For HfO2 (P4_2/nmc), we want a minimum direct gap of 3.38 eV (within 0.05 eV) and ask which thickness of a film with (100) faces gives it. Calculations with PBE in CP2K 2026.2 were used to find out. Our choice was restricted to the settings we could actually run, which were 5.3, 8.9, 12.4 and 16 Å.

We started at 5.3 Å and got 2.81 eV.

The value from the first run, at the extreme setting, was too low. With only one direction left to go, we moved on to 8.9 Å. This run gave 3.41 eV. That is within the tolerance, so the search stops here.